Using RPBE in Quantum ESPRESSO 7.5, the band gap is calculated for one candidate after another, in order to find which of 14 crystals of three elements reaches 3.898 eV within 0.200 eV. Prior to the calculations, each crystal structure had been relaxed with PBE.

The following table gives the mean atomic mass of all candidates, as known beforehand.

| candidate | structure | mean atomic mass (u) |
|---|---|---|
| Tl4Br3Cl | Cmmm | 136.59 |
| HgRu3C | Pm-3m | 103.16 |
| SrSc2Si2 | P4mm | 46.74 |
| LaInAg2 | Heusler | 117.37 |
| K4ZnP2 | R-3m | 40.53 |
| MgZnF4 | P-42_1m | 27.61 |
| Rb2PtF6 | P-3m1 | 53.33 |
| Al3Ga5O12 | P1 | 31.08 |
| TiSiO4 | Cc | 23.32 |
| YTaO4 | P2_1/c | 55.64 |
| TiWSi4 | Amm2 | 57.34 |
| RuBC | P-6m2 | 41.30 |
| YNbO4 | I-4m2 | 40.97 |
| Ni5CuSe6 | R-3 | 69.24 |

The choice is guided by earlier results for crystals of three elements: where the mean atomic mass is higher, the band gap mostly takes a smaller value. The first crystal calculated is RuBC, with a result of 0.000 eV. To raise the result, the search moves to a lower mean atomic mass: TiSiO4, with 23.32 u, gives 3.895 eV. This lies within the tolerance, and the crystal is accordingly the one sought.